Using PBE+D3(BJ) in the unnamed code, we calculate the mean nearest-neighbour distance of MgZnCl4 (C2/m) at several values of the biaxial strain in the (100) plane until it reaches 2.487 Å, within 0.001 Å. Calculations are available only at -1.6, -0.8, 0, +0.8 and +1.6 %, so the answer has to be chosen from among these settings.

At -1.6 %, the first run gives a value of 2.466 Å.

As the value we have is too low, we use the fact that stretching a crystal usually moves its atoms apart to decide where to go next. This points to -0.8 %, for which the calculation gives 2.473 Å.

A linear estimate based on the last two runs gives about +0.80 %. The nearest possible setting, +0.8 %, yields 2.487 Å.

That is close enough to the target, and the search is complete after three runs.

For reference, all of these runs are collected in the following table in the order they were made.

```
strain (%),mean nearest-neighbour distance (Å)
-1.6,2.466
-0.8,2.473
0.8,2.487
```